## Finding the pressure that gives As3Se2S (P-3m1) a chosen volume per atom

Here the pressure serves as the setting to be tuned. The goal is a volume per atom of 17.09 Å³ for As3Se2S (P-3m1), within 0.20 Å³, as calculated with PBEsol in GPAW. The search is restricted to 0, 5, 10, 15 and 20 GPa, since runs are possible at these settings alone.

The initial setting is 0 GPa. It gives 19.96 Å³.

The value obtained so far was too high. It is known that pressure lowers the volume per atom. The next run therefore used 5 GPa, on the side this points to. It gave 18.64 Å³.

A linear estimate from the last two results points to about 10.9 GPa. The run at 10 GPa, the closest available setting, gives 17.76 Å³.

Drawing a straight line through the last two points places the target near 13.8 GPa. At 15 GPa, the nearest setting, the result is 16.96 Å³.

The result meets the target of 17.09 Å³ within the tolerance. No further run is needed, and the search ends after four runs.

The table below lists every run described above, in the order in which it was made.

```
pressure (GPa)	volume per atom (Å³)
0	19.96
5	18.64
10	17.76
15	16.96
```